Suppose we need a mean nearest-neighbour distance of 2.709 Å, within 0.008 Å, and have 9 crystals that contain nickel to choose from. Using PBEsol in the unnamed code, we calculate the mean nearest-neighbour distance of one candidate after another. We already have the mean atomic mass for all of them, as listed below.

| candidate | mean atomic mass (u) |
|---|---|
| Al8Co3Ni (Pm-3m) | 37.61 |
| Ni2PtRuSi2Ge2 (Pm) | 76.87 |
| NiPt3 (Cu3Au type) | 160.98 |
| Ti2NiSi2Ge (C2) | 47.20 |
| Ti2NiSe2S2 (C2/m) | 53.78 |
| LiCoNiGe (F-43m) | 49.30 |
| Hf3Ni2Si3 (Cmcm) | 92.14 |
| NiAgW2 (Pmmm) | 133.56 |
| NiP (Cmcm) | 44.83 |

In earlier results for crystals that contain nickel, the mean nearest-neighbour distance mostly rises with the mean atomic mass, so a higher mean atomic mass points to a larger mean nearest-neighbour distance. This guides our choice.

Starting with Hf3Ni2Si3, we get a mean nearest-neighbour distance of 2.433 Å. Since the value is too low, the next candidate has a higher mean atomic mass: NiPt3 with 160.98 u, giving 2.704 Å. So this is the crystal we wanted, found after two runs.